PdTe2 (CdI2 type): the pressure that gives a wanted Fermi velocity

Question: which pressure gives PdTe2 (CdI2 type) a Fermi velocity of 6.756 ×10⁵ m/s, to within 0.020 ×10⁵ m/s? Runs with GPAW at the PBE level settle it. No setting other than 0, 1, 2 and 3 GPa can be run.

The run at 0 GPa comes first and gives 6.356 ×10⁵ m/s. With the first run at an extreme setting and its value too low, the search can only continue to one side. 2 GPa gives 6.609 ×10⁵ m/s. A straight line through the last two runs reaches the target near 3.2 GPa. The nearest available setting, 3 GPa, gives 6.748 ×10⁵ m/s. That is within tolerance, so no further run is needed. The search took three runs.

The full sequence of runs is given below.

```
pressure (GPa)  mean Fermi velocity (×10⁵ m/s)
0                                        6.356
2                                        6.609
3                                        6.748
```